This section searches for the biaxial strain in the (11-20) plane at which V2O3 (R-3c) has a strain normal to the plane of 0.6 %, within 0.1 %. The runs use MACE-MPA-0 in MACE. Results are available for -1, -0.5, +0.5 and +1 %, and nowhere in between.

Starting at +1 % gives a value of -1.1 %.

The value so far is too low. Since a crystal that is stretched in a plane usually gets thinner across it, the next run uses +0.5 %, which gives -0.5 %.

A straight line through the last two runs reaches the target at about -0.42 %. The nearest available setting is -0.5 %, which gives 0.6 %.

This is within the tolerance, so the search ends here.